Finding the right number of layers for a chosen ionisation energy in SnO (Pmn2_1)

At which number of layers does the ionisation energy of SnO (Pmn2_1) reach 4.972 eV, within 0.030 eV? Calculations with revTPSS in VASP 6.6.1 can answer this. These calculations start from structures that were already relaxed with PBE+D3(BJ). Runs were possible at a fixed set of settings only. These were 1, 2, 3 and 4 layers.

The search begins at 3 layers, with a result of 5.051 eV. That is too high. One run does not show which way to go, so we try 2 layers. It gives 5.232 eV.

That step went the wrong way. So we try 4 layers, on the other side. It gives 4.972 eV. This is close enough to the target of 4.972 eV. The search stops after three runs.